Finding the thickness of a film with (100) faces at which GaAlAs2 (P-4m2) has the desired electron affinity

This search concerns GaAlAs2 (P-4m2): which thickness of a film with (100) faces brings its electron affinity to 4.36 eV, within 0.03 eV? Each run is a calculation with LDA in SIESTA. The crystal structures had been relaxed beforehand with a different method, PBE. Only the settings 6.1, 10.2, 14.3 and 18.3 Å are available for runs.

The search begins at 6.1 Å, with a result of 4.98 eV. Since the first run was made at an extreme setting and returned a value that was too high, the search can continue in one direction only. The next run used 14.3 Å and gave 4.35 eV. This is within the tolerance, and the search ends here.